Screening crystals that contain calcium by maximum zone-centre phonon frequency without LO shift

Which of 16 crystals that contain calcium has a maximum zone-centre phonon frequency without LO shift of 379.55 cm⁻¹, within 20.00 cm⁻¹? We calculate the maximum zone-centre phonon frequency without LO shift with SevenNet-0 in SevenNet, one candidate at a time. From earlier calculations, the candidates have the following bulk moduli:

| candidate | structure | bulk modulus (GPa) |
|---|---|---|
| Ca2PdCl2O2 | I4/mmm | 65.2 |
| CaMnS2 | R3m | 43.5 |
| SrCaTa2O6 | P4/mmm | 180.1 |
| Sr2Ca2Bi2O | Imm2 | 28.3 |
| Ca2Al3As3 | P4mm | 51.2 |
| CaZr2PbO6 | Amm2 | 99.6 |
| Ca3BPO3 | P6_3/mmc | 58.0 |
| Ca3PF3 | Pm-3m | 56.6 |
| CaCu2Se2 | P-3m1 | 60.4 |
| CaMgAsCl | Pmm2 | 38.2 |
| CaLa2Cu2O6 | I4/mmm | 127.0 |
| CaZn6CdS8 | P-42m | 62.8 |
| Ca2ZnCdO4 | P4/mmm | 114.7 |
| CaMnFeP2 | I-4m2 | 82.8 |
| Ca3SnO | Pm-3m | 53.5 |
| SrCa6Si | P4/mmm | 16.7 |

The choice follows a trend seen in earlier results for crystals that contain calcium. Those with a higher bulk modulus mostly have a higher maximum zone-centre phonon frequency without LO shift.

We start with CaZr2PbO6. Its maximum zone-centre phonon frequency without LO shift comes out as 742.00 cm⁻¹. The value is too high. Next comes CaMgAsCl, with a lower bulk modulus of 38.2 GPa, and it gives 298.10 cm⁻¹. From a straight line through the last two points, the target falls at a bulk modulus of about 49.5 GPa. We take Ca2Al3As3 (51.2 GPa), the nearest one left, and get 265.45 cm⁻¹. For Ca2Al3As3, the value moves the wrong way. The bulk modulus alone does not settle the outcome. Since the value is too low, we choose Ca2PdCl2O2, whose bulk modulus is higher at 65.2 GPa. Its result is 555.76 cm⁻¹. The last two results, joined by a straight line, call for a bulk modulus near 56.7 GPa. Among the candidates left, Ca3PF3 at 56.6 GPa comes nearest and gives 388.42 cm⁻¹. This crystal meets the target of 379.55 cm⁻¹. The search ends after five runs.